The task is to find, among 11 crystals of space group P4/mmm, one with a mean nearest-neighbour distance of 3.101 Å ± 0.050 Å. Candidates are calculated one by one with r2SCAN in GPAW 26.7.0. The mean atomic mass of each candidate is listed below. These values are already known.

```
candidate,mean atomic mass (u)
BaSrTi2O6,41.7
KCoF3,31.0
Ge2TeSe,88.0
InSb,118.3
CaMg2Pb,74.0
CaSnBi2,144.2
CuAgBr2,82.8
CdPb,159.8
Sr2TiIrO6,51.1
Sc2CuAu,87.6
LaLuAl2O6,46.4
```

Among crystals of space group P4/mmm, those with a higher mean atomic mass mostly have a larger mean nearest-neighbour distance. Earlier results show this. The search uses it.

1. The first candidate is BaSrTi2O6. Its mean nearest-neighbour distance comes out at 2.131 Å.
2. That is too low. The next candidate has a higher mean atomic mass. It is InSb, at 118.3 u, and it gives 3.039 Å.
3. Since this falls short of the target, the search moves to a higher mean atomic mass. CaSnBi2 has 144.2 u and gives 3.424 Å.

Nothing was found in three runs. By the search rule and the results so far, the mean atomic mass of the wanted crystal lies between 118.3 u and 144.2 u. No candidate left to try falls there. The closest was InSb's, 3.039 Å.